In this section, 10 crystals that contain sulfur were searched for one with a band gap of 7.91 eV to within 0.10 eV. The runs were made one after another with r2SCAN in the unnamed plane-wave code. Earlier calculations had already given the mean nearest-neighbour distance for every candidate. These values are collected below.

```json
[
  {"candidate": "KNaTa2S6", "structure": "P4/mmm", "mean nearest-neighbour distance (Å)": 2.61},
  {"candidate": "NaBiS2", "structure": "P4/mmm", "mean nearest-neighbour distance (Å)": 2.76},
  {"candidate": "Ge3TeS2", "structure": "P-3m1", "mean nearest-neighbour distance (Å)": 2.77},
  {"candidate": "Zn3CdS4", "structure": "P-43m", "mean nearest-neighbour distance (Å)": 2.37},
  {"candidate": "SrAg2S2", "structure": "I4_1/amd", "mean nearest-neighbour distance (Å)": 2.51},
  {"candidate": "AlAgS2", "structure": "P6_3/mmc", "mean nearest-neighbour distance (Å)": 2.37},
  {"candidate": "Ni2SeS", "structure": "P-6m2", "mean nearest-neighbour distance (Å)": 2.41},
  {"candidate": "Hf5S4", "structure": "I4/m", "mean nearest-neighbour distance (Å)": 2.64},
  {"candidate": "BeSO4", "structure": "I-4", "mean nearest-neighbour distance (Å)": 1.50},
  {"candidate": "In4CdSb4S", "structure": "R3m", "mean nearest-neighbour distance (Å)": 2.74}
]
```

In choosing among the candidates, use was made of earlier results for crystals that contain sulfur: those with a larger mean nearest-neighbour distance had mostly shown a smaller band gap.

For AlAgS2, the first candidate, the band gap was 2.12 eV. The value lay below the target. The next candidate therefore had a smaller mean nearest-neighbour distance: BeSO4, with 1.50 Å, which gave 7.89 eV. The crystal examined last was accordingly the one being looked for.